# Volume per atom of TiGeSnC (Pmm2) as a function of biaxial strain in the (001) plane

We determine, with PBE calculations in VASP, the biaxial strain in the (001) plane that brings the volume per atom of TiGeSnC (Pmm2) to 19.866 Å³ within 0.020 Å³. The available settings are limited to -1, -0.5, 0, +0.5 and +1 %.

A first calculation at 0 % gives 19.691 Å³. It is known that stretching a crystal usually gives it more volume. With the value so far too low, the search moves to +0.5 %, which yields 19.799 Å³.

A straight line through the last two runs reaches the target at about +0.81 %. The nearest available setting is +1 %, which gives 19.904 Å³. The search ends without a match. Settings +0.5 % and +1 % are neighbours and bracket 19.866 Å³, yet both results fall outside the tolerance. The nearest result is 19.904 Å³, from +1 %, and a straight line between the two gives the target at roughly +0.82 %.